Screening films with (11-20) faces that contain tin for a target electron affinity

We sought, among 10 films with (11-20) faces that contain tin, a crystal with an electron affinity of 3.70 eV to within 0.04 eV. Candidates were calculated one after another with PBE using VASP. Structural relaxation had been carried out beforehand using PBEsol.

Earlier calculations provide the band gap for all candidates, as summarised below.

| candidate | crystal structure | film | band gap (eV) |
|---|---|---|---|
| Ge2SnS3(11-20) | P3m1 | 3.8 Å | 1.2 |
| Si3GeSn2(11-20) | P3m1 | 8.3 Å, H-capped | 1.2 |
| Ge3Sn(11-20) | R3m | 8.3 Å, H-capped | 0.8 |
| GeSn2C(11-20) | R3m | 7.8 Å | 0.2 |
| Si2GeSn(11-20) | R3m | 10.2 Å, H-capped | 0.9 |
| Sn5Se4S(11-20) | R-3m | 8.4 Å | 0.7 |
| Si3Sn(11-20) | R3m | 4.0 Å, H-capped | 2.0 |
| GeSnTeSe(11-20) | R3m | 8.3 Å | 0.6 |
| Ge2SnTe2Se(11-20) | P3m1 | 8.4 Å | 0.5 |
| SiGe2Sn(11-20) | R3m | 4.1 Å, H-capped | 1.9 |

Earlier results for films with (11-20) faces that contain tin show that those with a larger band gap mostly have a smaller electron affinity. This trend was used to guide the choice among the candidates.

1. The search started with Ge2SnTe2Se(11-20), whose electron affinity comes out as 4.02 eV.
2. As the result exceeds the target, we turned to a crystal with a larger band gap, namely Si2GeSn(11-20) (0.9 eV), which yields 3.55 eV.
3. Fitting a straight line to the last two points, the target corresponds to a band gap near 0.8 eV. Ge3Sn(11-20), at 0.8 eV, is the nearest candidate left and yields 3.68 eV.

The result lies within the tolerance, and this crystal is therefore the one sought.